Target: a mean nearest-neighbour distance of 2.3754 Å for CaAs3 (C2/m), with a tolerance of 0.0060 Å. We vary the share of As replaced by P and calculate each case with PET-OMAD-S in UPET 0.3.1. Any run has to use one of 0, 16.7, 66.7, 83.3 and 100 %. Settings in between are not available.

We start at 16.7 % and get 2.5292 Å. That is too high. One run does not tell us which way to go, so we try 0 % next and get 2.5902 Å. A linear estimate through the last two runs points to about 59 %. We run the nearest setting, 66.7 %, and obtain 2.4160 Å. The linear estimate from the last two runs is about 82 %. The nearest setting we can use is 83.3 %: 2.3924 Å. From the last two runs, a straight line gives about 95 %. Closest available is 100 %, which gives 2.3631 Å. So the search ends without a match. 83.3 % and 100 % are adjacent settings that bracket 2.3754 Å, but neither is close enough. Of the two, 100 % is closer, giving 2.3631 Å. A linear estimate puts the crossing at about 93 %.